For TaVSe5 (I4mm), we ask which pressure gives a density of 4.11 g/cm³, with a tolerance of 0.03 g/cm³, and answer it with rev-vdW-DF2 runs in CP2K 2026.2. Runs can be performed at 0, 1, 2 and 4 GPa, but not at any intermediate setting.

We start at 0 GPa, which gives 4.01 g/cm³. Because pressure raises the density, a value that is too low points toward 1 GPa. That run gives 4.11 g/cm³. This is within the tolerance, so the search ends here after two runs.